# Matching a target substitution energy within silicon-doped crystals

This section searches 10 silicon-doped crystals for a substitution energy of 2.6 eV, with a tolerance of 0.1 eV. The substitution energy is calculated for each candidate in turn, with PET-MAD-S 1.6 in UPET.

Earlier calculations provide the change in volume per atom for all candidates, shown in the table.

```
candidate	crystal structure	defect	change in volume (%)
PtSb2	Pa-3	Si-doped, cell of 48 atoms	-0.953
AlIn2As3	I-4m2	Si-doped, cell of 30 atoms	-0.281
Nb5C2N3	P-6m2	Si-doped, cell of 40 atoms	2.372
BaAl4	I4/mmm	Si-doped, cell of 25 atoms	-1.147
Y2Pt2BiSb	R3m	Si-doped, cell of 24 atoms	-1.218
AlNi	CsCl type	Si-doped, cell of 32 atoms	-0.489
Ti2Al9W	P4/mmm	Si-doped, cell of 24 atoms	-0.720
Ti8C5	R-3m	Si-doped, cell of 26 atoms	3.553
SrAg4SbAs	R3m	Si-doped, cell of 28 atoms	-0.368
Ti2AlC	P6_3/mmc	Si-doped, cell of 32 atoms	-1.022
```

In earlier results for silicon-doped crystals, change in volume per atom and substitution energy have mostly risen together, a larger change in volume per atom going with a higher substitution energy. This helps decide which candidate to try.

Starting with Si-doped BaAl4, the substitution energy comes out at −0.1 eV.

The result is below the target. The next candidate, Si-doped Nb5C2N3, has a larger change in volume per atom of 2.372 % and gives 2.6 eV.

This crystal is the one that was looked for, so the search ends after two runs.